Given 11 crystals that contain silicon, we look for one whose minimum direct gap equals 1.3 eV within 0.2 eV, calculating candidates one by one with HSE06 in VASP. The volume per atom of each candidate is known from earlier calculations and is listed below.

| candidate | structure | volume per atom (Å³) |
|---|---|---|
| SrSiAs2 | I-42d | 25.4 |
| ZnSiO3 | Amm2 | 13.1 |
| SiO2 | fluorite | 7.6 |
| ZnSiN2 | Pna2_1 | 10.3 |
| Cu2HgSiSe4 | I-42m | 22.8 |
| SnSiO4 | I-4 | 18.4 |
| CdCu2SiTe4 | Ama2 | 28.4 |
| ZnSiO3 | R-3 | 9.0 |
| Hf3Si3N8 | C2 | 11.5 |
| MgSiP2 | I-42d | 20.7 |
| CdAgAuSiSe4 | I-4 | 25.6 |

For crystals that contain silicon, earlier results indicate that the minimum direct gap is mostly smaller where the volume per atom is larger. The choice of candidates follows this trend.

1. For SnSiO4, the first candidate, the calculation gives 5.4 eV.
2. The value exceeds the target, so the choice moves to a larger volume per atom. CdCu2SiTe4 (28.4 Å³) gives 1.2 eV.

The condition is satisfied, and the search is complete after two runs.